Which share of Hf replaced by Ti gives Hf (hcp) a density of states near the Fermi level of 1.01 states/eV per atom? A deviation of up to 0.02 states/eV per atom is accepted. The density of states near the Fermi level is calculated with WC in SIESTA. All crystal structures had been relaxed with PBEsol before these calculations. Calculations can be done for 0, 25, 50, 75 and 100 % and for no other setting.

The first run, at 0 %, gives 0.88 states/eV per atom. The result is too low, and the first run sat at the edge of the range. So only one direction is left. Running 25 % gives 1.02 states/eV per atom. This meets the target, 1.01 states/eV per atom, within the tolerance. The search took two runs. The exact value 1.01 states/eV per atom would fall at roughly 23.2 %, by interpolation between runs.